Screening films with (010) faces for net spin moment per atom

Among 15 films with (010) faces, which has a net spin moment per atom of 1.2 μB, within 0.1 μB? We calculate the net spin moment per atom for one candidate after another with PBE in CP2K 2026.2. All structures had been relaxed with PBEsol before these calculations were made. The table lists the density of states near the Fermi level of every candidate, taken from earlier calculations.

```
candidate        crystal structure                     film  DOS within 0.2 eV of the Fermi level (states/eV per atom)
MnFeCo(010)                      –   8 Å, Mn at the surface                                                       1.11
TaWMo3C5(010)                    –  14 Å, Ta at the surface                                                       0.45
FeCo(010)                        –  10 Å, Fe at the surface                                                       0.84
SrFeCuO3(010)                 Amm2                    3.9 Å                                                       0.31
MnFe2Ni3B3(010)                  –   8 Å, Mn at the surface                                                       0.56
FeB4(010)                     Pnnm                    5.3 Å                                                       0.39
FeMo(010)                     Cmme                    4.2 Å                                                       1.06
CrCdTe2(010)                   R3m                    8.9 Å                                                       0.26
NbWMo3C5(010)                    –  14 Å, Nb at the surface                                                       0.42
Ga2Fe3B10(010)                   –   8 Å, Ga at the surface                                                       0.21
Fe2Co(010)                    Fmmm                    4.0 Å                                                       0.79
AlFeCo(010)                      –   8 Å, Al at the surface                                                       0.70
VWMo3C5(010)                     –   14 Å, V at the surface                                                       0.45
Fe3B10P2(010)                    –    8 Å, P at the surface                                                       0.32
AlCo2Ir(010)                  Immm                    8.2 Å                                                       0.95
```

For films with (010) faces, earlier results indicate that the net spin moment per atom is mostly larger where the density of states near the Fermi level is higher. The choice of candidates follows this trend.

The first candidate is Ga2Fe3B10(010). Its net spin moment per atom comes out as 0.1 μB. The result falls short of the target. We therefore choose AlFeCo(010), whose density of states near the Fermi level is higher (0.70 states/eV per atom), and obtain 1.2 μB. The result meets the target of 1.2 μB, so this is the crystal that was looked for.